The target is a mean nearest-neighbour distance of 1.897 Å, with a tolerance of 0.030 Å, and the candidates are 10 crystals of space group Immm. Their mean nearest-neighbour distance is calculated individually with PET-OMat-S in UPET 0.3.1. The candidates are listed below with their mean atomic mass, which is known beforehand.

```
candidate,mean atomic mass (u)
WMo3,117.92
TiGe3O8,32.81
Sn3Se2S,91.02
GaIn2S3,65.92
Sr2FeO3,46.51
Ti3Nb2N5,39.94
Ta4Al8Cu3Pt,82.84
Ta3Nb2C5,78.87
HfTi3O8,37.51
CaZnCd2F8,40.19
```

Within crystals of space group Immm, those with a higher mean atomic mass have in earlier results mostly shown a larger mean nearest-neighbour distance. The next candidate is chosen with this in mind. The search begins with Ta4Al8Cu3Pt. Its mean nearest-neighbour distance is 2.710 Å. Since the value is too high, the search moves to a lower mean atomic mass and takes HfTi3O8 (37.51 u), which yields 1.976 Å. Too high a result calls for a lower mean atomic mass. The candidate TiGe3O8, at 32.81 u, gives 1.909 Å. The crystal thus meets the target of 1.897 Å, and no further candidate is examined.